Which of the crystals that contain arsenic has the wanted band gap

Problem: find a crystal among 14 crystals that contain arsenic with a band gap of 0.71 eV, within 0.04 eV. Method: calculate the band gap with PBE in Quantum ESPRESSO 7.5, candidate by candidate. Below, each candidate is listed with its mean atomic mass, which is known beforehand.

\begin{tabular}{lrr}
\hline
candidate & structure & mean atomic mass (u) \\
\hline
Al5GaSb4AsP & Pm & 66 \\
Ga4AsP3 & Pmm2 & 56 \\
AlIn5SbAs4P & Pm & 88 \\
Al4GaIn2As6P & Cm & 63 \\
GaB3As4 & R3m & 50 \\
Mn2Co2SbAs & P-4m2 & 71 \\
Al6AsP5 & Cm & 33 \\
Al4Ga2InAs6P & Cm & 60 \\
NaMgAs & P4/nmm & 41 \\
AlGa4As4P & Cm & 64 \\
Al4As3N & I-42m & 43 \\
GaIn4Sb2As3 & R3m & 100 \\
MgSnAs2 & R3m & 73 \\
CrFeAs & P-62m & 61 \\
\hline
\end{tabular}

Among crystals that contain arsenic, a higher mean atomic mass mostly goes with a smaller band gap, according to earlier results. We use this to choose the next candidate. We begin with Al4GaIn2As6P. Its band gap comes out as 0.87 eV. The value exceeds the target, which points to a crystal with a higher mean atomic mass. Mn2Co2SbAs has 71 u, and its calculation gives 0.00 eV. A straight line through the last two results puts the target at a mean atomic mass of about 64 u. Among the remaining candidates, AlGa4As4P comes nearest, with 64 u, and gives 0.72 eV. No further crystals need to be checked, since this one is within the tolerance of the target.